Finding the strain along [100] under uniaxial stress that gives KMoS2 (P-1) a chosen volume per atom

The question is at which strain along [100] under uniaxial stress the volume per atom of KMoS2 (P-1) reaches 18.942 Å³. A tolerance of 0.020 Å³ is allowed. Calculations with PBEsol in GPAW 26.7.0 answer it. We can run the calculation at -2, -1, 0, +1 and +2 %, and at no other setting.

A run at 0 % comes first. It returns 19.004 Å³. The value so far is too high. We know that stretching a crystal usually gives it more volume. The next setting is therefore −2 %. It gives 18.800 Å³.

Draw a straight line through the last two points. It meets the target near −0.6 %. At −1 %, the closest setting, we get 18.903 Å³. The target 18.942 Å³ lies between the results for −1 % and 0 %. No setting exists between these two. Neither result is within the tolerance. The best available is −1 %, giving 18.903 Å³. A line through both results meets the target at roughly −0.6 %.

All runs from the steps above are collected below in the order in which they were made.

```
strain (%)  volume per atom (Å³)
0                         19.004
−2                        18.800
−1                        18.903
```